Screening the shear modulus of crystals of space group P4/mmm

The search covers 11 crystals of space group P4/mmm, looking for a shear modulus of 61.34 GPa with a tolerance of 4.00 GPa. Each candidate is calculated separately with PBEsol in VASP. The following table collects the mean nearest-neighbour distance of each candidate from earlier calculations.

```
candidate,mean nearest-neighbour distance (Å)
KLuSn2O6,2.1605
TaPbNO2,2.1796
Na2IF,2.8988
Ta3Mo,2.8050
TiTaW2Mo4,2.7250
Li2ClF,2.2966
BaLi4Se2I2,2.7295
Ga2FePt,2.5254
Al3InN4,2.0029
ZrTaGe2,2.6408
ScAlRh2,2.6663
```

Within crystals of space group P4/mmm, those with a larger mean nearest-neighbour distance have mostly shown a lower shear modulus in earlier results, and the selection follows this rule.

First, TaPbNO2 is calculated, giving a shear modulus of 113.22 GPa. Since the result exceeds the target, the next choice is ZrTaGe2, whose mean nearest-neighbour distance of 2.6408 Å is larger. It yields 60.23 GPa. This is the crystal sought, and the search ends.